**Finding a target surface energy for ZrAs2 (Pnma) by varying the thickness of a film with (001) faces**

Here we search for the thickness of a film with (001) faces that gives ZrAs2 (Pnma) a surface energy of 1.467 J/m², with a tolerance of 0.002 J/m², by running PBEsol calculations in VASP 6.6.1. Runs are available at 4.5, 9, 13.5 and 18 Å and at no other settings.

To begin, we try 4.5 Å. The result is 1.230 J/m². The value from the first run, made at the end of the range, is too low. The remaining settings all lie on one side, so 9 Å comes next. It yields 1.440 J/m². The last step went the right way but not far enough, so we go further, to 13.5 Å. This gives 1.467 J/m². We are now close enough to the target of 1.467 J/m², and the search is complete after three runs.